Using rVV10 in the unnamed plane-wave code, we vary the pressure for Ge2SeS (Pmn2_1) until its density comes to 4.91 g/cm³, within 0.03 g/cm³. Keep in mind that runs can be done only at 0, 1.5, 3 and 4.5 GPa.

The first run, at 0 GPa, gives 4.51 g/cm³. The value so far is too low. Since pressure raises the density, the next run uses 1.5 GPa, which gives 4.72 g/cm³.

From the last two runs, a linear estimate places the target at about 2.9 GPa. At 3 GPa, the nearest available setting, we obtain 4.90 g/cm³. The result lies within the tolerance, and the search is done after three runs.